Tuning the electron affinity of SrTaNO2 (Pmc2_1) through the thickness of a film with (010) faces

The electron affinity of SrTaNO2 (Pmc2_1) is to be brought to 3.89 eV, within 0.07 eV, by choosing the thickness of a film with (010) faces. Calculations use r2SCAN in the unnamed plane-wave code. The structures were not relaxed with the method used here but with PBEsol. Only the settings 5.7, 11.5, 17.2 and 23 Å are available for calculation.

A first calculation at 5.7 Å gives 0.69 eV. A value that is too low at the end of the range leaves only one direction open. This was the case for the first run. The next run used 17.2 Å. The calculation gave 3.74 eV. A larger step in the same direction is needed. The run at 23 Å gives 3.91 eV. This result matches the target of 3.89 eV within the tolerance. The search ends here, after three runs.